# Density as a selection criterion for crystals that contain sulfur

The task is to find, among 12 crystals that contain sulfur, one with a density of 6.404 g/cm³ ± 0.200 g/cm³. The candidates are calculated one after another with PBE+D3(BJ) in VASP 6.6.1.

The mean atomic mass of each candidate is already known and listed below.

```
candidate          mean atomic mass (u)
VSn2S6 (P-3m1)                       53
Pt5Se8S2 (C2/m)                     111
Sn4TeSeS6 (Pm)                       73
HfPt2Se5S (Cm)                      111
Ag2SO4 (Fddd)                        45
Ta2PdSe4S2 (C2/m)                    94
GeSeS (Ima2)                         61
Nb2W2SeS7 (Pm)                       71
Cu2WS4 (P-42m)                       63
HfMo3S8 (P-6m2)                      60
HfSnTe3S (Pm)                       119
HfS2 (P6_3/mmc)                      81
```

Among crystals that contain sulfur, earlier results show a common trend: the higher the mean atomic mass, the higher the density, in most cases. This trend directs the search.

We start with Sn4TeSeS6, which gives 4.985 g/cm³. The last value is too low. Choosing a higher mean atomic mass leads to Ta2PdSe4S2, with a mean atomic mass of 94 u, which gives 7.607 g/cm³. A linear estimate places the target near a mean atomic mass of 84 u. The next candidate is HfS2 (81 u), the closest of those remaining, with a result of 6.279 g/cm³. The search ends here after three runs: this crystal meets the target.